Among 11 crystals that contain zirconium, we look for a formation energy of −0.5274 eV/atom, within 0.1000 eV/atom. Calculations with PBEsol in GPAW test the candidates one after another.

From earlier calculations, we already have the mean nearest-neighbour distance for each candidate:

```
candidate      structure  mean nearest-neighbour distance (Å)
Zr6ZnCu             Pm-3                                 2.76
MgZrZnRu           F-43m                                 2.77
SrZrNbPbO6          P2/m                                 2.15
SrZrPt4            F-43m                                 2.84
BaZr2PbO6             Cm                                 2.15
Li5Zr2              R-3m                                 2.71
Ba3ZrTi2O9          Cmmm                                 2.15
ZrFe2Sn2          I4/mmm                                 2.66
ZrTi5N6             C2/m                                 2.10
ZrHfTi2Si4Ge4         C2                                 2.62
ZrHf2TiO8           C222                                 2.01
```

A rule from earlier results applies to crystals that contain zirconium. Those with a larger mean nearest-neighbour distance mostly have a higher formation energy. So the mean nearest-neighbour distance guides the choice.

1. For MgZrZnRu, the first candidate, the calculation gives −0.2045 eV/atom.
2. Above target, so the search turns to a smaller mean nearest-neighbour distance. Li5Zr2 has 2.71 Å and gives 0.3980 eV/atom.
3. Li5Zr2 did not follow the trend. Its result lies further from the target. Clearly mean nearest-neighbour distance is only part of the picture. The search goes on. To lower the result, the next crystal has a smaller mean nearest-neighbour distance: ZrHfTi2Si4Ge4, 2.62 Å, giving −0.5686 eV/atom.

That is close enough to −0.5274 eV/atom. The search ends after three runs.